### Screening of crystals of space group P-6m2 by bulk modulus

Which of 13 crystals of space group P-6m2 has a bulk modulus of 51.5 GPa, within 10.0 GPa? Candidates were calculated one at a time with PET-OMat-S in UPET 0.3.1. For each candidate the mean nearest-neighbour distance was known from earlier calculations, as listed in the following table.

```
candidate   mean nearest-neighbour distance (Å)
In2Ni3Pd                                   2.57
Ta3WN4                                     2.22
GaAg6Sn                                    2.95
Zn3Ge3B2C2                                 2.11
ZrCo6SiGe5                                 2.43
TaNb4C2N3                                  2.25
Al2AgSn2Sb                                 2.92
Fe5Ni                                      2.41
Ta2NbCN2                                   2.25
Ba2CuAuAs2                                 2.89
Cr4AlSnC2                                  2.18
TiTaN2                                     2.17
HfCrN2                                     2.11
```

Previous results for crystals of space group P-6m2 indicated that the bulk modulus mostly fell as the mean nearest-neighbour distance rose, those with a larger mean nearest-neighbour distance having a lower bulk modulus. The search followed this. The calculation for Fe5Ni, taken first, gave 131.5 GPa. The value was above the target. A larger mean nearest-neighbour distance was needed, and In2Ni3Pd, at 2.57 Å, gave 117.3 GPa. This was too high, so a crystal with a larger mean nearest-neighbour distance came next: Ba2CuAuAs2, whose mean nearest-neighbour distance was 2.89 Å. It gave 51.9 GPa. The crystal sought had been found, after three runs.